## Finding the pressure that gives CaRuSeO2 (P4/mmm) a target lattice parameter c

You vary the pressure for CaRuSeO2 (P4/mmm) until its lattice parameter c comes to 5.14 Å within 0.02 Å. The calculations run in UPET 0.3.1 with PET-OMat-S. For this task, you pick your runs from 0, 5, 10 and 15 GPa and from nothing else.

You start at 5 GPa and obtain 5.18 Å.

So far the result is too high. We know that pressure usually shortens the lattice parameters. This tells us which side to search, and the next run uses 10 GPa, which gives 5.08 Å. No setting reaches the target of 5.14 Å. The neighbouring settings 5 GPa and 10 GPa give results on either side of it, but neither lies within the tolerance. The closer one is 5 GPa, with 5.18 Å. A straight line between the two results crosses the target at about 7.0 GPa.